**Search over share of Ge replaced by C for a specified Debye temperature of SiGe (zinc blende)**

The task is to find the share of Ge replaced by C at which the Debye temperature of SiGe (zinc blende) reaches 1143 K, to within 30 K. Calculations with PBEsol in SIESTA 5.4.2 are used to answer it. The settings that can be calculated are 0, 25, 75 and 100 %. Values in between cannot be run.

We began at 25 %, which gives 510 K. The result falls short of the target, but one run cannot show the trend. A second run at 100 % gives 1150 K. The value falls within tolerance, which concludes the search after two runs. Interpolated between runs, the setting for exactly 1143 K is approximately 99.2 %.